This section describes a search for the pressure that brings the band gap of Ga2O3 (R-3c) to 4.579 eV, within a tolerance of 0.020 eV. All runs used HSE06@PBE in GPAW 26.7.0. Before these calculations, the structures were relaxed with a different method, PBEsol. Runs could be performed only at 0, 1.5, 3 and 6 GPa.

The first run, at 0 GPa, gives 4.454 eV.
Because the first run was made at an extreme setting and its value came out too low, the search can move in one direction only. With 3 GPa, the result is 4.611 eV.
With the target between the values at 0 GPa and 3 GPa, the next setting is 1.5 GPa, between the two, giving 4.533 eV.
The search ends without a setting that satisfies the tolerance. Although the target of 4.579 eV falls between the results at 1.5 GPa and 3 GPa, both miss it by more than the tolerance. The nearer result is that of 3 GPa, at 4.611 eV, and interpolating linearly gives about 2.4 GPa.